**Finding the strain along [010] under uniaxial stress at which NbCrO4 (Cmmm) has the desired volume per atom**

At what strain along [010] under uniaxial stress does the volume per atom of NbCrO4 (Cmmm) reach 11.45 Å³, within 0.01 Å³? This is determined by calculations with MACE-MPA-0 in MACE. The runs are restricted to the settings 0, +0.75, +1.5 and +2.25 %. Intermediate values cannot be computed.

A first run is made at 0 %. It gives 11.34 Å³. It is known that stretching a crystal usually gives it more volume. With the current value too low, this points to +1.5 % as the next setting, which gives 11.46 Å³. This value meets the tolerance, and no further runs are needed.